HfTiO4 (C2/m): the biaxial strain in the (001) plane for a given minimum direct gap

Wanted is the biaxial strain in the (001) plane at which the minimum direct gap of HfTiO4 (C2/m) comes to 2.94 eV, give or take 0.01 eV. The answer comes from calculations with PBEsol in VASP 6.6.1. Runs are possible only at -2.4, -1.2, 0, +1.2 and +2.4 %.

The first run, at 0 %, gives 2.98 eV.

The result lies above the target. The direction is not yet known from a single run. A second run at −1.2 % gives 3.01 eV.

By a straight line through the last two results, the target lies at about +1.6 %. The nearest setting available is +1.2 %. There the result is 2.96 eV.

A linear estimate from the last two runs puts the target at about +2.2 %. The closest setting on offer is +2.4 %. It gives 2.94 eV.

The result is close enough to the target. No further runs are needed.